Wanted is the biaxial strain in the (001) plane at which the volume per atom of TiTaCo12W2 (Amm2) comes to 11.186 Å³, give or take 0.020 Å³. The answer comes from calculations with PBEsol in VASP. Results can be obtained at -1.5, -0.75, 0, +0.75 and +1.5 % only.

A first calculation at +1.5 % yields 11.434 Å³. So far the value is too high. It is known that stretching a crystal usually gives it more volume. This points to 0 % as the next setting. The result is 11.195 Å³. This meets the target of 11.186 Å³. The search took two runs.